For AlCuAg2 (P3m1), the strain along [11-20] under uniaxial stress is changed until the uniaxial stress comes to −1.0 GPa, within 0.2 GPa. Method: PBEsol. Program: VASP. Runs are available only at -1.6, -0.8, +0.8 and +1.6 %.

At −1.6 %, the first run gives −2.4 GPa. Current value: too low. It is known that more stretching needs more tensile stress. That points to +0.8 %, which gives 0.9 GPa. The last two runs, joined by a straight line, point to about −0.58 %. The closest available setting is −0.8 %, which gives −1.1 GPa. That is close enough to −1.0 GPa. Search done after three runs.